**Finding the biaxial strain in the (001) plane that gives TaNbP2 (Pmm2) a target density**

For TaNbP2 (Pmm2), I want the biaxial strain in the (001) plane that puts the density at 9.16 g/cm³, within 0.01 g/cm³. The runs use PET-OMAD-S in UPET. My calculations cover -3, -2, -1 and 0 % and nothing else.

At 0 %, the first result is 8.99 g/cm³. Because stretching a crystal usually lowers its density and the current value is too low, the next setting to try is -1 %. It gives 9.07 g/cm³.

From a straight line through the last two points, the target should lie at about -2.1 %. The closest setting I can use is -2 %, and it gives 9.16 g/cm³. That is close enough to the target of 9.16 g/cm³, and the search ends here.